The task is to find the pressure at which the minimum direct gap of BaGe3SnO9 (P-6c2) reaches 3.29 eV, within 0.03 eV. PBEsol calculations in Quantum ESPRESSO 7.5 provide the answer. The setup permits calculations at 0, 4, 8 and 16 GPa and at no other settings.

The first run, at 16 GPa, gives 3.71 eV.

The search opens at the extreme end of the range, and the result there is too high. That leaves settings on one side only. We run 4 GPa next and obtain 3.29 eV.

The run at 4 GPa returns 3.29 eV, which meets the target of 3.29 eV. We stop after two runs.